### Adjusting strain along the line at right angles to a shortest lattice vector under uniaxial stress to reach a chosen minimum direct gap in InSe (single layer)

Question: at which strain along the line at right angles to a shortest lattice vector under uniaxial stress does the minimum direct gap of InSe (single layer) reach 1.48 eV, within 0.01 eV? Calculations with PBE in ABINIT are used to find out. Runs can be done only at -1.6, -0.8, 0, +0.8 and +1.6 %.

Starting at 0 %, the calculation gives 1.44 eV. Since the value is too low and the trend is unknown, a test run follows at +0.8 %: 1.39 eV. On a linear estimate the target lies at about −0.64 %. The closest setting that can be run is −0.8 %: 1.48 eV. This meets the target of 1.48 eV. Search ends.